CsPbCl3 (cubic perovskite): adjusting the strain along [110] under uniaxial stress to reach a given minimum direct gap

In this exercise we ask at which strain along [110] under uniaxial stress the minimum direct gap of CsPbCl3 (cubic perovskite) reaches 1.81 eV, within 0.01 eV. We answer the question with PBEsol calculations in VASP 6.6.1. Keep in mind that runs are available only at 0, +1, +2 and +3 %, so the answer has to be one of these values.

The first calculation, at +3 %, yields 1.76 eV. Run one took an extreme setting and fell short. Settings on one side are all that is left. Trying +1 % gives 1.81 eV. This lies within the tolerance of the target, so the search ends here.